This search concerns TiO2 (P3_121). We want the biaxial strain in the (0001) plane at which its minimum direct gap is 3.54 eV, within 0.01 eV. All runs use PBEsol in VASP 6.6.1. Only the settings -2, -1, 0, +1 and +2 % can be used for the runs.

We start at 0 %. The result is 3.47 eV.

The result is below the target. To find the direction, we run at -1 %. This gives 3.49 eV.

We keep going in the same direction. At -2 % we get 3.54 eV.

This lies within the tolerance. The search took three runs.